For ZnSn4Se5 (I4/mmm), the pressure giving a volume per atom of 24.726 Å³ within 0.100 Å³ is located with PBEsol calculations in VASP. Runs are restricted to 0, 1.5, 3 and 6 GPa, and no other settings can be used.

The first run, at 0 GPa, gives 25.160 Å³. It is known that pressure lowers the volume per atom. With the current value too high, 3 GPa was therefore chosen next, and 23.832 Å³ was obtained. The linear estimate based on the last two runs is 1.0 GPa. Taking the nearest available setting, 1.5 GPa, yields 24.428 Å³. No setting meets the target. The target of 24.726 Å³ lies between the results for the neighbouring settings 0 GPa and 1.5 GPa, but neither result is within the tolerance. The closest is 1.5 GPa, with 24.428 Å³. A straight-line interpolation between the two reaches the target at about 0.9 GPa.